**The biaxial strain in the (0001) plane that gives CrAl5 (P6_322) a chosen strain normal to the plane**

For CrAl5 (P6_322), the strain normal to the plane depends on biaxial strain in the (0001) plane. The aim is a value of −0.79 %, within 0.09 %. The calculations are done with MACE-MPA-0 in MACE. The settings at which a calculation may be performed are restricted to -1.5, -0.75, +0.75 and +1.5 %.

The search begins at −1.5 %. There the value is 0.94 %. So far the result was too high. It is known that a crystal that is stretched in a plane usually gets thinner across it. That pointed to −0.75 % as the next setting. The run gave 0.46 %. A straight line through the last two runs reaches the target at about +1.20 %. The nearest available setting is +1.5 %. It gives −0.85 %. This result is within the tolerance. In total the search used three runs.